We look for the biaxial strain in the (100) plane that brings the volume per atom of Si3GeO8 (C2/m) to 8.459 Å³, allowing a deviation of 0.010 Å³. The runs are SevenNet-l3i5 calculations carried out in SevenNet. Calculations are available only at -1.5, -0.75, 0, +0.75 and +1.5 %, so the answer has to be chosen from among these settings.

The search opens with a run at 0 %, which gives 8.394 Å³. The result up to now is too low. It is known that stretching a crystal usually gives it more volume, so the setting should be changed in that sense, and we therefore try +0.75 %, obtaining 8.458 Å³. The result agrees with 8.459 Å³ to within the tolerance, and no further runs are needed.